Selecting among crystals that contain mercury a crystal with a prescribed band gap

From 8 crystals that contain mercury, a crystal is to be identified whose band gap is 0.252 eV, within 0.020 eV. The band gap is obtained one candidate at a time from vdW-DF-C09 calculations in SIESTA 5.4.2. All calculations use crystal structures that had previously been relaxed with PBE. Already known for all candidates is the mean atomic mass, listed in the table below.

| candidate | mean atomic mass (u) |
|---|---|
| MnHgPb2O4 (P4/mmm) | 91.7 |
| NaSc3HgSb4 (P-43m) | 93.9 |
| NaSc3HgAs4 (P-43m) | 73.1 |
| NaSc3HgSb2As2 (Cmm2) | 83.5 |
| NaSc3HgSb3As (R3m) | 88.7 |
| HgPd2Pt (C2/m) | 152.1 |
| NaSc3HgSbAs3 (R3m) | 78.3 |
| GaHgTeSe (P4/mmm) | 119.2 |

Among crystals that contain mercury, the band gap has in earlier results mostly fallen as the mean atomic mass rises, and the search is guided accordingly.

Starting with GaHgTeSe, the calculated band gap is 0.000 eV. As the value falls short of the target, the next candidate should have a lower mean atomic mass. This is MnHgPb2O4, at 91.7 u, which gives 0.251 eV. The result matches the target of 0.252 eV within the tolerance, so this crystal is the one looked for, found after two runs.